Calculations with MACE-MPA-0 in MACE 0.3.16 are used to search 13 crystals that contain sulfur. The target is an elastic constant C44 of 12 GPa, with a tolerance of 1 GPa. One candidate is calculated at a time.

The volume per atom of each candidate is known from earlier calculations. The values are listed below.

| candidate | volume per atom (Å³) |
|---|---|
| CdSnS2 (P4/mmm) | 22.9 |
| Hf3Sb2S3 (P-62m) | 22.5 |
| KMg2InS4 (I-42m) | 25.9 |
| Mg2Zn2CdS5 (R3m) | 22.6 |
| Pb2SO (R-3m) | 22.2 |
| Li2CdSiS4 (I-4) | 21.2 |
| NaCrS2 (R-3m) | 18.2 |
| Al2In2S3O3 (R3) | 14.6 |
| BeCd3Se2S2 (P3m1) | 24.9 |
| LiSbS2 (P3m1) | 26.6 |
| MgZn2Cd2S5 (R3m) | 23.2 |
| Mg2Hg2SeS3 (R3m) | 26.1 |
| Cd3HgSeS3 (P3m1) | 27.5 |

For crystals that contain sulfur, earlier results indicate that the volume per atom and the elastic constant C44 tend to move in opposite directions. This informs which candidate to try.

1. A first calculation, for BeCd3Se2S2, gives an elastic constant C44 of 15 GPa.
2. The result lies above the target. We therefore turn to a crystal with a larger volume per atom: LiSbS2, at 26.6 Å³. Its value is 11 GPa.

This crystal meets the requirement, and the search ends.